# Screening crystals that contain iron for a crystal with a given formation energy

We search 10 crystals that contain iron for a formation energy of -0.26 eV/atom, within 0.06 eV/atom, running PBEsol in the unnamed plane-wave code for one candidate at a time. For each candidate, the mean atomic mass is known in advance:

```json
[
  {"candidate": "AlFe2BiO6", "structure": "R3", "mean atomic mass (u)": 44.4},
  {"candidate": "Fe6Ge2C", "structure": "P-62m", "mean atomic mass (u)": 54.7},
  {"candidate": "Fe5Ni2", "structure": "C2/m", "mean atomic mass (u)": 56.7},
  {"candidate": "CrFe3Si4", "structure": "R3", "mean atomic mass (u)": 41.5},
  {"candidate": "FeN", "structure": "zinc blende", "mean atomic mass (u)": 34.9},
  {"candidate": "GaFe6Sn", "structure": "P-6m2", "mean atomic mass (u)": 65.4},
  {"candidate": "Ta3Nb3Fe7", "structure": "R3m", "mean atomic mass (u)": 93.3},
  {"candidate": "FeNiSi4", "structure": "R-3m", "mean atomic mass (u)": 37.8},
  {"candidate": "FeRuSb2O6", "structure": "R3", "mean atomic mass (u)": 49.6},
  {"candidate": "TiFe2O4", "structure": "spinel", "mean atomic mass (u)": 31.9}
]
```

The choice is guided by earlier results for crystals that contain iron, where a higher mean atomic mass mostly went along with a higher formation energy. First up is TiFe2O4, which gives -1.86 eV/atom. The result is below the target, which points to a crystal with a higher mean atomic mass. For Ta3Nb3Fe7, with a mean atomic mass of 93.3 u, the value obtained is -0.21 eV/atom. This is the crystal we were looking for, so the search ends here.